### Which of the crystals that contain strontium has the wanted Debye temperature

We seek, among 9 crystals that contain strontium, one with a Debye temperature of 121 K (tolerance 10 K). Candidates are calculated one by one with CHGNet 0.3.0 in the chgnet package.

For every candidate the mean atomic mass is known in advance:

```
candidate   structure  mean atomic mass (u)
Sr2HfMnO6      P4/mmm                 50.47
Sr3HfNb2O9     P4/mmm                 51.41
Sr2ScVO6         I4/m                 36.71
Sr3TeO6           R-3                 48.65
Sr3BiN          Pm-3m                 97.17
Sr2ZrMnO6      P4/mmm                 41.74
Sr3PbO          Pm-3m                 97.21
Sr3BiAs         Pm-3m                109.35
Sr3BiP          Pm-3m                100.56
```

Earlier results suggest that, for crystals that contain strontium, a higher mean atomic mass usually comes with a lower Debye temperature, so we choose accordingly.

Candidate 1 is Sr3TeO6, with a Debye temperature of 358 K. The result is too high, so a crystal with a higher mean atomic mass comes next: Sr3BiN, with a mean atomic mass of 97.17 u. It gives 127 K. That is close enough to the target, so this crystal is the answer.